## Which of the niobium-doped crystals that contain germanium has the substitution energy we want

Which of these 8 niobium-doped crystals that contain germanium has a substitution energy of 2.54 eV, within 0.05 eV? We find out by calculating substitution energy for one candidate after another with MACE-MPA-0 in MACE.

The table below collects the change in volume per atom of the candidates, as found in earlier calculations.

```
candidate,crystal structure,defect,change in volume (%)
ZnGeAs2,I-42d,"Nb-doped, cell of 40 atoms",0.69
TiVGe4,F222,"Nb-doped, cell of 36 atoms",0.91
Si2GeSn3N8,Pm,"Nb-doped, cell of 28 atoms",-0.62
WMoSi3Ge,P4mm,"Nb-doped, cell of 24 atoms",0.94
SiGe,zinc blende,"Nb-doped, cell of 54 atoms",0.95
WMoSi2Ge2,P4mm,"Nb-doped, cell of 24 atoms",0.53
Ta3SiGe5,C2,"Nb-doped, cell of 27 atoms",0.11
TiTaSi2Ge2,C2,"Nb-doped, cell of 36 atoms",0.12
```

Here's a helpful pattern: among niobium-doped crystals that contain germanium, the change in volume per atom and the substitution energy tend to rise together. A larger change in volume per atom mostly means a higher substitution energy.

1. Our first calculation is for Nb-doped Si2GeSn3N8, and it gives -1.81 eV.
2. Too low. Next is Nb-doped SiGe, whose change in volume per atom is larger at 0.95 %, and it gives 2.51 eV.

So this is the crystal we were looking for.